## Search of films with (0001) faces for a set value of ionisation energy

Among 8 films with (0001) faces, one with an ionisation energy of 4.03 eV is wanted, to within 0.06 eV. The ionisation energy is obtained for each candidate in turn with WC, using Quantum ESPRESSO 7.5. Before these calculations, the crystal structures were relaxed with PBE. The following table lists the band gap of the candidates, drawn from calculations carried out earlier.

```
candidate       crystal structure                     film  band gap (eV)
Rh2S3(0001)                     –   8 Å, Rh at the surface           0.19
Lu2SeO2(0001)                   –  12 Å, Se at the surface           0.99
In2Rh4S9(0001)                  –   8 Å, In at the surface           0.97
HfC(0001)                P6_3/mmc                   11.6 Å           0.32
Lu2O3(0001)                     –   12 Å, O at the surface           3.83
Al2Rh4S9(0001)                  –   8 Å, Al at the surface           0.79
Lu2SO2(0001)                    –   12 Å, S at the surface           2.25
Si3N4(0001)                P6_3/m                    7.3 Å           1.85
```

Among films with (0001) faces, a larger band gap has mostly gone with a higher ionisation energy in earlier results, and the choice of candidates is guided by this.

Beginning with Lu2O3(0001), the result is 6.65 eV. The result is above the target, which points to a crystal with a smaller band gap. HfC(0001), whose band gap is 0.32 eV, gives 4.02 eV. This is the crystal sought, as its value is close enough to 4.03 eV.